Which of 14 crystals of space group R3c that contain oxygen has a maximum zone-centre phonon frequency without LO shift of 538 cm⁻¹, within 9 cm⁻¹? The maximum zone-centre phonon frequency without LO shift is calculated for one candidate at a time, with PET-OMat-S in UPET. For all candidates, the mean atomic mass is known beforehand. The values are listed below.

```
candidate  mean atomic mass (u)
TiIrO3                       58
CrRuO3                       40
MnPtO3                       60
RuBiO3                       72
MgTiO3                       24
TiAlO3                       25
TiRuO3                       39
TiInO3                       42
ScBiO3                       60
ZnSiO3                       28
BiFeO3                       63
MnSnO3                       44
ZrMnO3                       39
ScAlO3                       24
```

In the earlier results for crystals of space group R3c that contain oxygen, the maximum zone-centre phonon frequency without LO shift was mostly lower for crystals whose mean atomic mass is higher. This trend guided the order in which candidates were examined.

1. The first candidate is TiInO3, and its maximum zone-centre phonon frequency without LO shift comes out as 613 cm⁻¹.
2. Since the value is too high, a candidate with a higher mean atomic mass is chosen. TiIrO3 (58 u) gives 534 cm⁻¹.

The target 538 cm⁻¹ is thereby met, so this crystal was taken as the one looked for.